Setting the biaxial strain in the (10-10) plane to reach a chosen density in ScGaN2 (R-3m)

For ScGaN2 (R-3m), we search for the biaxial strain in the (10-10) plane that brings the density to 5.592 g/cm³. A result within 0.005 g/cm³ counts as a match. The method is optB88-vdW, and the program is CP2K. The runs are limited to -0.5, 0, +0.5 and +1 %.

We start at +0.5 %. The result is 5.525 g/cm³. The result was too low, so the setting had to change. From physics, stretching a crystal usually lowers its density. This points to 0 %, which gave 5.559 g/cm³.

We draw a straight line through the last two results. It meets the target at about -0.49 %. So we run at -0.5 %, the closest available setting, and get 5.594 g/cm³. So the target of 5.592 g/cm³ is met within the tolerance. It took three runs.